## Mg2C (antifluorite): adjusting the strain along [001] under uniaxial stress to match a given mean nearest-neighbour distance

Here is a search problem. For Mg2C (antifluorite), at which strain along [001] under uniaxial stress does the mean nearest-neighbour distance come to 2.3357 Å within 0.0020 Å? The runs use PBEsol in VASP 6.6.1. For this exercise, a calculation can be done at -3.6, -2.4, -1.2 and 0 %, but not in between or beyond these values.

Our first try is at 0 %, and it comes out at 2.3486 Å. So far the result is too high. Here it helps that stretching a crystal usually moves its atoms apart. Following that, we move to −2.4 %, which gives 2.3304 Å.

A straight line through the last two runs reaches the target at about −1.7 %. The nearest available setting is −1.2 %, and it gives 2.3394 Å. The search ends without a match. The target of 2.3357 Å falls between −2.4 % and −1.2 %, two neighbouring settings, and neither is close enough. The better of them is −1.2 %, at 2.3394 Å. A straight line between their results crosses the target at about −1.7 %.